The aim is to establish, by PET-OMAD-S calculations in UPET, the share of Zr replaced by Hf at which the lattice parameter a of Zr2Si2SeS (P4mm) equals 3.5487 Å to within 0.0010 Å. Calculations can only be run at the following settings: 0, 25, 50, 75 and 100 %.

A first calculation at 75 % yields 3.5390 Å. Too low, and the direction is not yet known, so a second point was taken at 25 %, giving 3.5486 Å. The result is within tolerance of the target of 3.5487 Å, and the search closes here.